The aim is to find which of 11 crystals of space group P4/mmm has a formation energy of −2.27 eV/atom, to within 0.10 eV/atom. The formation energy is calculated with LDA in SIESTA, one candidate at a time.

Earlier calculations provide the mean nearest-neighbour distance of every candidate, as listed in the following table.

```
candidate	mean nearest-neighbour distance (Å)
CuPbTe2	2.947
InAg6Si	2.817
BaSrNb2O6	2.166
ReWO6	1.866
ScGaN2	2.167
Al2CuIr	2.545
TiTaW2	2.734
TaCo2Cu	2.492
CuIr	2.593
Mn2ZnAu	2.605
ZrHfN2	2.250
```

Previous work on crystals of space group P4/mmm shows that a larger mean nearest-neighbour distance usually goes with a higher formation energy. Within crystals of space group P4/mmm, this serves as a guide when choosing which candidate to calculate.

For TaCo2Cu, the first candidate, the formation energy comes out at −0.23 eV/atom. Since the result exceeds the target, ReWO6 is chosen next for its smaller mean nearest-neighbour distance of 1.866 Å. Its value is −2.30 eV/atom. The search therefore ends here, after two runs, with this crystal as the answer.